Among 8 crystals that contain beryllium, the one with a band gap of 7.402 eV, within 0.300 eV, is sought. Candidates are calculated one after another with r2SCAN, using Quantum ESPRESSO 7.5. The crystal structures were relaxed beforehand with PBEsol, a different method from the one used for these values. The following table gives the known mean atomic mass of every candidate.

| candidate | structure | mean atomic mass (u) |
|---|---|---|
| BeH2 | P3_121 | 3.68 |
| BeCo | CsCl type | 33.97 |
| BeO | P4_2/mnm | 12.51 |
| BeCl2 | P3_121 | 26.64 |
| ZnBeS2 | P3m1 | 34.63 |
| BeCdO2 | Pmn2_1 | 38.36 |
| BeNi | CsCl type | 33.85 |
| BeO | zinc blende | 12.51 |

Previous results for crystals that contain beryllium show mean atomic mass and band gap varying in opposite directions in most cases, those with a higher mean atomic mass having a smaller band gap. This was used to direct the search. The first calculation, for BeO (P4_2/mnm), yields a band gap of 7.937 eV. Since the result is too high, BeCl2 is chosen next for its higher mean atomic mass of 26.64 u. Its calculated value is 7.369 eV. Its value lies within the tolerance, and it is thus the crystal sought.